**Searching crystals that contain gallium for a given band gap**

Among 14 crystals that contain gallium, we look for one with a band gap of 0.57 eV, to within 0.07 eV. Each candidate is calculated in turn, with HSE06 in VASP. For the structures, we relied on a prior relaxation with r2SCAN.

For each candidate we already know the mean atomic mass, shown in the table below.

\begin{tabular}{lrr}
\hline
candidate & structure & mean atomic mass (u) \\
\hline
Sc2GaInN4 & Cmmm & 41.31 \\
AlGaIn2O6 & Cm & 42.23 \\
GaInTeSe & Ima2 & 97.78 \\
AlGaBP3 & P3m1 & 33.41 \\
GaInAsP & Cm & 72.61 \\
YGa3Cu4O8 & C2/m & 42.52 \\
Al2Ga3In5Sb10 & Pm & 102.74 \\
AlGa2In2P5 & R3m & 55.09 \\
Ga3AsP2 & I-4m2 & 57.67 \\
GaIn2Bi2P & I-4m2 & 124.72 \\
GaSb & P4\_2/mnm & 95.74 \\
GaCuSe2 & I-42d & 72.80 \\
AlGaS2 & I4/mcm & 40.21 \\
AlGaSe2 & I4/mcm & 63.66 \\
\hline
\end{tabular}

The choice is guided by earlier results for crystals that contain gallium, in which those with a higher mean atomic mass mostly have a smaller band gap.

Starting with AlGaIn2O6, we get 3.01 eV. Above the target, so we choose GaIn2Bi2P, whose mean atomic mass of 124.72 u is higher, and obtain 0.00 eV. By a linear estimate, the target should sit at a mean atomic mass near 109.10 u. So we try Al2Ga3In5Sb10, whose mean atomic mass of 102.74 u is closest, and obtain 0.62 eV. That matches 0.57 eV within the tolerance, so this crystal is our answer.